**Tuning the density of TiBe (CsCl type) by share of Be replaced by Ga**

The question was at which share of Be replaced by Ga the density of TiBe (CsCl type) reaches 5.43 g/cm³, within 0.10 g/cm³. We answered it with MACE-MPA-0 calculations in MACE. Only the settings 0, 33.3, 66.7 and 100 % were available for the runs.

A first run was made at 33.3 % and gave 4.70 g/cm³. Too low. With only one point the direction was unclear, so we ran a second calculation at 100 %, which gave 6.04 g/cm³.

A linear estimate from the last two runs gave about 70 %. At 66.7 %, the nearest available setting, the result was 5.48 g/cm³. This was close enough to 5.43 g/cm³, which ended the search after three runs.